## Crystals of space group P-62m: a search by density of states near the Fermi level

Among 11 crystals of space group P-62m, which one has a density of states near the Fermi level of 0.41 states/eV per atom, within 0.04 states/eV per atom? Calculations with LDA in FLEUR check one candidate at a time. Relaxation of the structures was done earlier, with PBEsol.

The table below gives the known mean atomic mass of each candidate.

| candidate | mean atomic mass (u) |
|---|---|
| Sc6NiTe2 | 64.8 |
| Zr3Al3PdIr2 | 93.9 |
| Sc6RhTe2 | 69.8 |
| GdAgGe | 112.6 |
| ZnNiAg | 77.3 |
| Hf3Co3SiGe2 | 98.4 |
| Fe6Ge2B | 54.6 |
| Sc6GaTe2 | 66.1 |
| GaFe6Ge2 | 61.1 |
| LaPdSn | 121.3 |
| TiCoGe | 59.8 |

Earlier results for crystals of space group P-62m help here. In these, the density of states near the Fermi level is mostly lower when the mean atomic mass is higher.

First candidate: Fe6Ge2B. Result: 0.74 states/eV per atom. The value is too high. A higher mean atomic mass should help, so we try ZnNiAg (77.3 u). It gives 0.43 states/eV per atom. This crystal fits. The search stops here.